## Finding the biaxial strain in the (100) plane at which Ga4SnO8 (C2/m) reaches a given volume per atom

We want to find the biaxial strain in the (100) plane that brings the volume per atom of Ga4SnO8 (C2/m) to 11.731 Å³, with a tolerance of 0.030 Å³, using GFN1-xTB calculations in tblite 0.8.0. Runs are available only at 0, +1.5, +3 and +4.5 %, and no intermediate settings may be used.

At +3 %, the starting point, the result is 11.906 Å³. So far the value is too high. Since stretching a crystal usually gives it more volume, the next setting should lie on the side that corrects this, and we therefore try 0 %, which gives 11.528 Å³.

From a linear estimate through the last two runs, the target should lie near +1.6 %. The closest setting on offer is +1.5 %, which gives 11.715 Å³. Since this is close enough to the target of 11.731 Å³, no further runs are needed.